The longitudinal speed of sound of crystals of the Cu3Au type and a search for a chosen value

This search asks which of 13 crystals of the Cu3Au type reaches a longitudinal speed of sound of 4.2 km/s, within 0.1 km/s. We use r2SCAN in the unnamed plane-wave code and calculate one candidate at a time. We begin with what earlier calculations tell us: the volume per atom of every candidate, shown in the table below.

```
candidate	volume per atom (Å³)
TiAl3	15.47
PdIr3	14.35
Cd3Pd	18.54
Au3Pd	16.83
ThSc3	26.57
ThRh3	17.26
LaIn3	27.07
YAl3	19.13
Th3Sc	30.71
InPt3	16.17
TiZn3	14.58
ThPb3	29.32
CoCu3	11.57
```

Among crystals of the Cu3Au type, earlier results show that the longitudinal speed of sound is mostly lower when the volume per atom is larger. This guided which candidate we tried. First we calculate PdIr3, which gives 5.2 km/s. Since we are above the target, we look for a larger volume per atom. For Cd3Pd it is 18.54 Å³, and the result is 3.6 km/s. From a linear estimate based on the last two results, a volume per atom of about 16.97 Å³ should reach the target. The best match left is Au3Pd, at 16.83 Å³, which gives 3.3 km/s. Against the rule of thumb, Au3Pd takes us further from the target. The volume per atom is clearly not the whole story, but the search goes on. We need to bring the value up, so the next crystal should have a smaller volume per atom. We pick TiZn3 (14.58 Å³) and get 5.0 km/s. If the result changes linearly with the volume per atom through the last two points, the target lies at about 15.64 Å³. We therefore take TiAl3, whose volume per atom of 15.47 Å³ is the closest left, and get 8.0 km/s. The result for TiAl3 does not fit the rule of thumb, since it lies further from the target than before. More than the volume per atom must play a part, so we keep searching. We need to bring the value down, so the next crystal should have a larger volume per atom. We pick InPt3 (16.17 Å³) and get 4.2 km/s. This crystal fulfils the target of 4.2 km/s. It is the one we were looking for, found after six runs.